Control of volume per atom in Ge3Bi2O9 (P6_3/m) by biaxial strain in the (11-20) plane

Problem: determine the biaxial strain in the (11-20) plane that gives Ge3Bi2O9 (P6_3/m) a volume per atom of 14.310 Å³ ± 0.040 Å³. Method: rev-vdW-DF2, as run in VASP. Calculations are available only at the following settings: -3.6, -2.4, -1.2 and 0 %.

We begin at −2.4 %, which yields 14.549 Å³. So far the value is too high. It is known that stretching a crystal usually gives it more volume. The search therefore moves to −3.6 %, with the result 14.306 Å³. The result lies within the tolerance of the target value, and the search stops after two runs.